## The share of Pb replaced by Sn at which PbS (rock salt) reaches a target lattice parameter a

The aim is to find the share of Pb replaced by Sn that brings the lattice parameter a of PbS (rock salt) to 5.78 Å within 0.01 Å. We calculate this with PBEsol in the unnamed plane-wave code. We compute this quantity only at 0, 25, 50, 75 and 100 %.

The search begins at 0 %, which yields 5.91 Å. The search starts at one end of the range, where the value turns out too high. The remaining settings all lie on one side, and the run with 25 % returns 5.87 Å. From a linear estimate, the target lies at about 81 %. The nearest setting we can use is 75 %, and it yields 5.78 Å. The result meets the tolerance, and no further runs are needed.